We want to find the share of Pb replaced by Sn that brings the Young's modulus of PbTe (rock salt) to 69.75 GPa, with a tolerance of 0.50 GPa, using PBEsol calculations in VASP. In this exercise the calculations can be carried out only at the settings 0, 25, 50, 75 and 100 %, so the answer must be chosen from among these values.

At 75 %, the starting point, the result is 74.36 GPa.
Because the value is too high and one point fixes no direction, we take a second point at 50 %, where we find 72.18 GPa.
From a linear estimate through the last two runs, the target should lie near 22 %. The closest setting on offer is 25 %, which gives 69.79 GPa.
This is within the tolerance of the target, so the search ends here.